Maximum atomic spin moment of MnFeCo2 (P2/m) as a function of biaxial strain in the (010) plane

For MnFeCo2 (P2/m), the aim is a maximum atomic spin moment of 2.50 μB within 0.01 μB, reached by varying the biaxial strain in the (010) plane. The runs use PBEsol in Quantum ESPRESSO 7.5. Runs can be carried out at -1.2, 0, +1.2 and +2.4 %, and at no other setting.

At 0 %, the initial run gives 2.46 μB.

This value is too low, and a single run does not show which direction to take, so a second run is made at +1.2 %. It gives 2.50 μB.

The result therefore matches the target of 2.50 μB within the tolerance, and no further runs are needed.